## Identifying a candidate with the required minimum direct gap among crystals of space group P3m1

Among 10 crystals of space group P3m1, one is sought whose minimum direct gap equals 1.5 eV to within 0.1 eV. Calculations with r2SCAN in GPAW are made for a single candidate at a time. Structural relaxation was carried out separately, with r2SCAN+D3(BJ), before the present calculations were run. Each candidate's mean atomic mass is known beforehand and is given in the table below.

| candidate | mean atomic mass (u) |
|---|---|
| In2SeS | 85.2 |
| SiSnS4 | 45.8 |
| Ga3In5Te8 | 112.8 |
| Al2TeSe | 65.1 |
| W2SeS3 | 90.5 |
| Al8Te4Se3S | 62.2 |
| HfSnS4 | 70.9 |
| ZrSnS4 | 56.4 |
| Al2SeS | 41.2 |
| Ga2SeS | 62.6 |

Among crystals of space group P3m1, a higher mean atomic mass has mostly gone with a smaller minimum direct gap in earlier results. This trend is used to choose which candidate to try.

First to be calculated is Ga2SeS, with a minimum direct gap of 1.7 eV.

This is too high, so a crystal with a higher mean atomic mass comes next: HfSnS4, whose mean atomic mass is 70.9 u. It gives 2.1 eV.

HfSnS4 does not follow the expected trend: its result is further from the target. The mean atomic mass alone is therefore not a reliable guide, and the search carries on. Since the result is above the target, W2SeS3 is chosen next for its higher mean atomic mass of 90.5 u. Its result is 1.5 eV.

The result is within tolerance of the target, which identifies this as the crystal sought.